For Ba3HfTi2O9 (Cm), the biaxial strain in the (001) plane is sought at which the volume per atom equals 12.78 Å³ to within 0.02 Å³. The calculations use PBEsol in VASP. The runs are restricted to the settings -2.25, -1.5, -0.75 and 0 %. Intermediate values cannot be computed.

A first run is made at 0 %. It gives 13.21 Å³.

As stretching a crystal usually gives it more volume, and the present result is too high, the setting -0.75 % lies on the appropriate side. Its run gives 13.06 Å³.

A linear estimate through the two latest runs gives about -2.15 %. The run at the nearest setting, -2.25 %, yields 12.79 Å³.

This value meets the tolerance, and no further runs are needed.